Goal: a volume per atom of 9.521 Å³ ± 0.040 Å³ for TiO2 (P4_2/nmc), by varying the pressure. Calculations: PBEsol+U, Quantum ESPRESSO. The available settings are 0, 4, 8 and 16 GPa, and no others.

The run at 0 GPa comes out at 9.767 Å³. So far the value is too high, and pressure lowers the volume per atom. This points to 8 GPa, giving 9.330 Å³. A straight line through the last two runs reaches the target near 4.5 GPa. The nearest available setting, 4 GPa, gives 9.527 Å³. The result is close enough to 9.521 Å³, so the search is complete after three runs.

In order, the runs were as follows.

```
pressure (GPa)  volume per atom (Å³)
0                              9.767
8                              9.330
4                              9.527
```